At which biaxial strain in the (001) plane does the volume per atom of InAg2Sn (P4/mmm) come to 20.59 Å³, within 0.02 Å³? We answer this with PBEsol calculations in VASP. Calculations are available only at 0, +1, +2 and +3 %.

The first run, at 0 %, gives 20.36 Å³.

It is known that stretching a crystal usually gives it more volume. As the result was too low, the search moved to +1 % and obtained 20.58 Å³. With this, the search for 20.59 Å³ is complete after two runs.